Goal: a lattice parameter c of 5.005 Å (tolerance 0.010 Å) for Ge2N2O (Cmc2_1), by adjusting the share of Ge replaced by Si. Method: MACE-MPA-0+D3(BJ) in MACE. Calculations can be carried out at 0, 25, 50, 75 and 100 % and at no other setting.

At 0 %, the first result was 5.138 Å.
I started at the end of the available range and got a value that was too high. That leaves only the settings on one side, and I continued with 50 %, which gave 4.999 Å.
The result lies within the tolerance of the target, so no further runs are needed.